Among 12 crystals that contain manganese, a crystal with an effective electron mass of 1.04 mₑ, to within 0.07 mₑ, was sought. Candidates were calculated one after another with r2SCAN, using VASP 6.6.1. The crystal structures had been relaxed beforehand with PBEsol.

The table below gives the band gap of every candidate, as known from previous calculations.

```
candidate  structure  band gap (eV)
Mn3CrAgO8       C2/m           0.73
MnAl2O4       spinel           3.24
MnCdSeS           Cm           1.62
TiMnRhGe       F-43m           0.43
KNaMnF4         I4mm           1.81
ZrMnO3           R3c           2.27
MnCdTe2         P3m1           0.99
CsKMnF4         I4mm           2.66
MnCN2          P-6m2           1.22
Mn2TeSe         C222           1.54
MnZnS2         P-3m1           0.64
KMnTlF4         I4mm           1.71
```

For crystals that contain manganese, previous results indicated that the band gap and the effective electron mass mostly moved in opposite directions, those with a larger band gap having a smaller effective electron mass. This informed the selection. The search began with MnCdSeS, which gave an effective electron mass of 0.24 mₑ. To raise the result, a candidate with a smaller band gap was selected, namely Mn3CrAgO8 (0.73 eV). It gave 1.05 mₑ. This crystal matched the target of 1.04 mₑ, and the search ended after two runs.